# Finding the biaxial strain in the (0001) plane that gives MgTe (wurtzite) a chosen mean nearest-neighbour distance

Target: a mean nearest-neighbour distance of 2.7612 Å for MgTe (wurtzite), within 0.0020 Å, reached by adjusting the biaxial strain in the (0001) plane. Method: PBEsol, in VASP. We can perform runs at -3.6, -2.4, -1.2 and 0 %, but at no other settings.

Run 1 is made at 0 %. It gives 2.7878 Å.

The present result is too high, and stretching a crystal usually moves its atoms apart. This points to -2.4 % as the next setting. There the value comes out at 2.7601 Å. The result lies close enough to the target of 2.7612 Å, and the search stops after two runs.